I need the share of Ga replaced by In at which GaSb (zinc blende) has a lattice parameter a of 6.2637 Å, with a tolerance of 0.0200 Å. To find it I ran PBEsol calculations in Quantum ESPRESSO at several settings. Runs are available only at 0, 25, 50, 75 and 100 %.

Starting point: 0 %, with a result of 6.1044 Å.
I began at one end of the available settings. The value was too low, so the only settings left to try were on one side, and I continued with 50 %. It gave 6.3120 Å.
Since the target falls between the values at 0 % and 50 %, I chose 25 %, which lies between them, and got 6.2084 Å.
Conclusion: no available setting gives 6.2637 Å within tolerance. The results for 25 % and 50 %, which sit next to each other, fall on either side of it. 50 % comes closest with 6.3120 Å. Interpolating linearly between the two, I expect the target at about 38 %.

Below is a summary of each run mentioned so far, kept in the order they were made.

| share replaced (%) | a (Å) |
|---|---|
| 0 | 6.1044 |
| 50 | 6.3120 |
| 25 | 6.2084 |